Task: find the strain along [100] under uniaxial stress at which the minimum optical phonon frequency of Ba2LaNbO6 (C2/m) reaches 42.7 cm⁻¹ within 1.0 cm⁻¹, using LC-ωPBE calculations in the unnamed plane-wave code. The calculations can be run at -2, -1, 0 and +1 % and at no other setting.

Start at 0 %, which gives 61.1 cm⁻¹.

The value exceeds the target. A second run at −1 %, to find the direction, gives 62.2 cm⁻¹.

Reversing direction, the run at +1 % gives 43.2 cm⁻¹.

This is within the tolerance of the target, so the search ends.